**Sn2OF5 (C2/m): the strain along [010] under uniaxial stress required for a prescribed band gap**

To determine at which strain along [010] under uniaxial stress the band gap of Sn2OF5 (C2/m) comes to 2.52 eV (within 0.01 eV), we performed a series of SCAN calculations with VASP 6.6.1. Prior to these calculations, all structures were relaxed with r2SCAN. Runs can be carried out only at -2.4, -1.2, 0, +1.2 and +2.4 %, with no intermediate settings.

At 0 %, the initial run returns 2.46 eV. With the value below the target and only one point available, we added a run at −2.4 %, which yields 2.52 eV. The value is within the tolerance, which ends the search.